The goal is a band gap of 3.9 eV, within 0.2 eV. There are 10 crystals of space group P2_1/c to choose from, and each is calculated with rVV10 in the unnamed code only when needed. Earlier calculations give the volume per atom of each candidate, listed in the table below.

<table>
<tr><th>candidate</th><th>volume per atom (Å³)</th></tr>
<tr><td>H3CBr</td><td>13.320</td></tr>
<tr><td>H3CF</td><td>8.779</td></tr>
<tr><td>GeSnTe3</td><td>34.659</td></tr>
<tr><td>H3CI</td><td>15.707</td></tr>
<tr><td>H3SeC4</td><td>12.020</td></tr>
<tr><td>PdSe2</td><td>22.780</td></tr>
<tr><td>ZnH10C10N2F4</td><td>9.585</td></tr>
<tr><td>H3CCl</td><td>12.102</td></tr>
<tr><td>HgH6C2</td><td>10.604</td></tr>
<tr><td>C5Br4</td><td>20.954</td></tr>
</table>

Earlier results for crystals of space group P2_1/c show that those with a larger volume per atom mostly have a smaller band gap, and this guides the choice. First, C5Br4 is calculated, giving 1.7 eV. The result is too low, so the search moves to a smaller volume per atom. For H3CCl, with 12.102 Å³, the value is 5.1 eV. Taking a straight line through the last two points, the target falls at a volume per atom of about 15.226 Å³. Nearest among the rest is H3CI at 15.707 Å³, giving 3.1 eV. The last two results, joined by a straight line, point to a volume per atom of about 14.265 Å³. Of those left, H3CBr with 13.320 Å³ is nearest. It yields 4.0 eV. Since the result lies within the tolerance, the search is over and this crystal is the one sought.